This section describes how I searched 10 point defects in crystals that contain oxygen for a change in volume per atom of 5.16 % (within 0.40 %), computing the change in volume per atom for each candidate in turn with HSE06 in the unnamed code. For reference, the candidates and their distance to the site's neighbours, known from earlier calculations, are:

| candidate | crystal structure | defect | mean distance to neighbours (Å) |
|---|---|---|---|
| GaInO3 | P6_3/mmc | 7.14% Al | 1.87 |
| LaCuO2 | R-3m | 12.5% Cd | 2.13 |
| MgMoO4 | C2/m | P-doped, cell of 48 atoms | 2.24 |
| Ba2IrO4 | I4/mmm | Se-doped, cell of 35 atoms | 2.43 |
| CdSnO3 | Pnma | 8.33% Se | 2.52 |
| LaTaO4 | Cmc2_1 | 6.25% Se | 2.55 |
| SrSnO3 | Imma | V-doped, cell of 30 atoms | 1.95 |
| Na3InP2O8 | C2/m | N-doped, cell of 42 atoms | 1.65 |
| Ba3TiTa2O9 | P-3m1 | Cl-doped, cell of 45 atoms | 2.40 |
| SrSiO3 | cubic perovskite | S-doped, cell of 40 atoms | 2.27 |

For point defects in crystals that contain oxygen, earlier calculations show that the change in volume per atom mostly rises with the distance to the site's neighbours: a larger distance to the site's neighbours usually comes with a larger change in volume per atom. This guided my choice. The first candidate is Cl-doped Ba3TiTa2O9, whose change in volume per atom comes out as 2.79 %. Since the result falls short of the target, the next candidate has a larger distance to the site's neighbours. I took LaTaO4 with 6.25% Se (2.55 Å) and obtained 5.29 %. The calculation for LaTaO4 with 6.25% Se gives 5.29 %, which meets the target of 5.16 %.